This section concerns the shear strain between [010] and [001] needed for the minimum direct gap of Al6SbAs2P3 (C2) to reach 1.149 eV, within a tolerance of 0.007 eV. I ran PBE calculations in GPAW 26.7.0 at successive settings. I took the crystal structures from earlier relaxations performed with PBEsol. Calculations can be carried out only at the following settings: 0, +1.2, +2.4 and +3.6 %.

The first run, at 0 %, gave 1.170 eV. Starting from an extreme setting gave a value that was too high. With every remaining setting on one side, +1.2 % was tried next, and the result was 1.149 eV. The result agrees with the target within the tolerance, and the search was complete after two runs.